The task is to find the pressure that gives Ga2Au (antifluorite) a maximum zone-centre phonon frequency without LO shift of 152 cm⁻¹, to within 2 cm⁻¹. The runs use r2SCAN in the unnamed code. Calculations are available only at the following settings: 0, 2.5, 5 and 10 GPa.

Starting at 0 GPa, the run gives 148 cm⁻¹. Starting at an extreme setting gave a value below the target. The remaining candidates therefore all lie on one side, and 5 GPa is tried next. The result is 167 cm⁻¹. The target lies between the results at 0 GPa and 5 GPa, so 2.5 GPa comes next. It gives 158 cm⁻¹. No available setting reaches the tolerance. The results for 0 GPa and 2.5 GPa, which are neighbours, lie on either side of the target of 152 cm⁻¹. Choosing the closer one gives 0 GPa with 148 cm⁻¹. On a straight line between them the target lies at about 1.0 GPa.